## A target density among crystals of three elements

One of 12 crystals of three elements is to be found whose density is 2.543 g/cm³, to within 0.300 g/cm³. PBE calculations in VASP 6.6.1 treat one candidate at a time.

The table lists the known mean atomic mass of each candidate.

| candidate | mean atomic mass (u) |
|---|---|
| TaNbSb2 (C2) | 129 |
| AlIn5N6 (P3m1) | 57 |
| FeWSn2 (P2_1) | 119 |
| KAlF4 (I-4m2) | 24 |
| FeNi2Pt (R3m) | 92 |
| Hf5C2N3 (R-3m) | 96 |
| VWN (R3m) | 83 |
| NiRuGe2 (P4/mmm) | 76 |
| TaNbSe8 (P422) | 91 |
| Tl3SbO3 (R3m) | 112 |
| Co2Ni9Pt (P-3m1) | 70 |
| Sc4InN5 (Immm) | 36 |

For crystals of three elements, a higher mean atomic mass has mostly gone with a higher density in earlier results, and the choice follows this.

Tl3SbO3 is calculated first and gives 7.892 g/cm³. The result is above the target. A lower mean atomic mass is needed, so AlIn5N6 (57 u) comes next and gives 6.251 g/cm³. Too high, so next a crystal with a lower mean atomic mass: KAlF4, at 24 u. It gives 2.371 g/cm³. This matches the target of 2.543 g/cm³, so this crystal is the one sought. The search ends after three runs.